Find, with PET-MAD-S 1.6 in UPET 0.3.1, the biaxial strain in the (100) plane that gives NiCu4 (C2/m) a strain normal to the plane of 0.88 % within 0.09 %. The search is restricted to the settings -1, -0.5, +0.5 and +1 %.

First, at +0.5 %, the result is -0.46 %.

So far the value is too low, and a crystal that is stretched in a plane usually gets thinner across it. This points to -1 %, giving 0.92 %.

The result is close enough to 0.88 %, so the search is complete after two runs.